### Tuning the volume per atom of InHg (R-3m) by biaxial strain in the (0001) plane

For InHg (R-3m), the volume per atom depends on the biaxial strain in the (0001) plane. Using PBE in VASP 6.6.1, we search for the biaxial strain in the (0001) plane that gives 27.425 Å³, within 0.020 Å³. Consider only 0, +1, +2 and +3 %, since runs at any other setting are not possible here.

At +3 %, the calculation yields 27.810 Å³. The value so far is too high. Since stretching a crystal usually gives it more volume, the next setting is +1 %. It gives 27.419 Å³. This lies within the tolerance, and the search ends. Interpolated between the runs, the setting for exactly 27.425 Å³ is about +1.03 %.